**Finding a crystal with the required mean nearest-neighbour distance among crystals of three elements**

We seek, among 10 crystals of three elements, one with a mean nearest-neighbour distance of 2.594 Å (tolerance 0.030 Å). Candidates are calculated one by one with WC in SIESTA.

Each candidate's mean atomic mass is already available and is listed here.

```
candidate     structure  mean atomic mass (u)
Hg4Se3S           P-43m                   134
CsCu2F3            Cmcm                    53
GaAgO2         P6_3/mmc                    52
Ti3GeO8            P3m1                    29
Hf2TiC3          I4/mmm                    73
NiPtSi     half-Heusler                    94
NiCu2Ag          P4/mmm                    73
MgCO3              R-3c                    17
AlAgO2             R-3m                    42
Ta5MoC6            Cmmm                    89
```

Earlier results suggest that, for crystals of three elements, a higher mean atomic mass usually comes with a larger mean nearest-neighbour distance, so we choose accordingly. First, Ti3GeO8: 1.783 Å. Too low. We therefore take NiPtSi, whose mean atomic mass is higher (94 u), and obtain 2.381 Å. Too low, so Hg4Se3S is tried next, with its higher mean atomic mass of 134 u. Result: 2.618 Å. That is close enough to the target, so this crystal is the answer.